The biaxial strain in the (0001) plane is adjusted until the minimum direct gap of Mo4Se7S (P3m1) lies within 0.009 eV of 1.117 eV. Each run uses LDA as implemented in PySCF. The structures were not relaxed at the level used here. They were relaxed beforehand with PBE+D3(BJ). The available runs cover the settings -1.5, -1, -0.5 and 0 %. No other setting can be run.

The first run, at -1.5 %, gives 1.171 eV. The first run was made at an extreme setting. Its result was too high. This left only the settings on one side as candidates. The next choice was -0.5 %, which gave 1.053 eV. A linear estimate puts the target at roughly -1.04 %. The nearest setting, -1 %, gives 1.111 eV. This result lies within the tolerance, so the search ends here.